The question here is which of 12 zinc-doped crystals has a maximum gap near the Fermi level of 5.5 eV, within 0.2 eV. The maximum gap near the Fermi level is calculated one candidate at a time with LDA in VASP 6.6.1.

For each candidate, the change in volume per atom is already known from previous calculations. The values are:

| candidate | crystal structure | defect | change in volume (%) |
|---|---|---|---|
| Al2SbAs | R3m | Zn-doped, +1.5% biaxial strain in the (0001) plane, cell of 28 atoms | 0.321 |
| GaIn2AsP2 | P3m1 | Zn-doped, cell of 24 atoms | -0.308 |
| GaAlN2 | P3m1 | Zn-doped, cell of 36 atoms | 0.210 |
| Al3GaO6 | R3 | Zn-doped, cell of 40 atoms | 1.125 |
| Al2O3 | R-3 | Zn-doped, cell of 40 atoms | 1.448 |
| ScIn3O6 | R3 | Zn-doped, cell of 40 atoms | -1.064 |
| CsAlO2 | Fd-3m | Zn-doped, cell of 32 atoms | 0.341 |
| GaInN2 | P3m1 | Zn-doped, cell of 36 atoms | -1.849 |
| AlGa2InO6 | R3 | Zn-doped, cell of 40 atoms | -1.081 |
| YScAl2N4 | P2/m | Zn-doped, cell of 32 atoms | 0.847 |
| YScAlN3 | P3m1 | Zn-doped, cell of 24 atoms | -2.715 |
| GaIn5P6 | Pm | Zn-doped, cell of 24 atoms | -2.291 |

The choice of candidates is guided by earlier results for zinc-doped crystals, in which a larger change in volume per atom mostly came with a larger maximum gap near the Fermi level.

1. A first calculation, for Zn-doped YScAlN3, yields 0.6 eV.
2. That is below the target, so we choose Zn-doped YScAl2N4, whose change in volume per atom of 0.847 % is larger. It gives 0.8 eV.
3. The result lies below the target. We therefore move to a larger change in volume per atom and calculate Zn-doped Al2O3 (1.448 %), which yields 5.5 eV.

The result for Zn-doped Al2O3, 5.5 eV, meets the target, so the search ends here.